Target: a band gap of 2.575 eV for Ta2O5 (Pmm2), within 0.008 eV. Variable: biaxial strain in the (001) plane. Method: r2SCAN+rVV10 in VASP 6.6.1. The crystal structures were relaxed beforehand with r2SCAN. The available settings are limited to -3, -2, -1 and 0 %.

At 0 % the result is 2.459 eV. The first run used the setting at one end of the range, and its value came out too low. That leaves only the settings on one side, so −1 % is tried next. It gives 2.518 eV. The last two runs, joined by a straight line, put the target near −2.0 %. The run at −2 %, the closest setting available, gives 2.570 eV. The result lies within tolerance. Total: three runs.